We want to find the pressure at which Ta3VO10 (Pm) has an effective hole mass of 2.95 mₑ, to within 0.06 mₑ. The calculations use GLLB-SC in GPAW. Before these calculations, the crystal structures were relaxed with a different method, r2SCAN. In this set of calculations, runs are possible at 0, 5, 10, 15 and 20 GPa and nowhere in between.

Our first calculation is at 0 GPa, and it gives 3.59 mₑ.

We started at the edge of the range and landed too high. From here the search can only go one way, so we try 10 GPa. This gives 2.68 mₑ.

Drawing a straight line through the last two results, we expect the target at about 7.0 GPa. At 5 GPa, the nearest setting we can use, the result is 2.95 mₑ.

The run at 5 GPa gives 2.95 mₑ, close enough to 2.95 mₑ, and we stop after three runs.

Here are all of these runs together, in the order in which we did them.

```
pressure (GPa),hole mass (mₑ)
0,3.59
10,2.68
5,2.95
```